### Finding the biaxial strain in the (100) plane that gives W2MoSi6 (C222) a chosen density

Our target is a density of 8.286 g/cm³ for W2MoSi6 (C222), with a tolerance of 0.020 g/cm³. The setting we vary is the biaxial strain in the (100) plane, and each run uses PBE in VASP. Calculations are available only at the following settings: 0, +0.8, +1.6 and +2.4 %.

The search begins with a run at +0.8 %, which gives 8.478 g/cm³.

The current value is too high. Since stretching a crystal usually lowers its density, the next setting has to lie on the side that corrects this, which is +2.4 %. It gives 8.277 g/cm³.

The result is within the tolerance, which ends the search.

Interpolating between the runs, the value would be exactly 8.286 g/cm³ at about +2.328 %.